Using the unnamed code with r2SCAN, 10 crystals of space group Pm-3m are screened one at a time for a density of 1.5 g/cm³, within 0.2 g/cm³. Each candidate's mean atomic mass is available beforehand, as listed here.

| candidate | mean atomic mass (u) |
|---|---|
| LaB6 | 29 |
| Hf | 178 |
| Te | 128 |
| Be | 9 |
| Sb | 122 |
| Se | 79 |
| Sc | 45 |
| CaSn3Se4 | 89 |
| Si | 28 |
| Li3HS | 11 |

Guided by earlier results for crystals of space group Pm-3m, where a higher mean atomic mass mostly came with a higher density, the search picks candidates accordingly. First up is Te, at 6.5 g/cm³. That is too high, so a crystal with a lower mean atomic mass is next: Sc, with a mean atomic mass of 45 u. It gives 2.9 g/cm³. On a linear estimate, the target corresponds to a mean atomic mass of about 13 u. Running Li3HS, the closest remaining candidate at 11 u, gives 1.6 g/cm³. That matches the target of 1.5 g/cm³, and the search ends after three runs.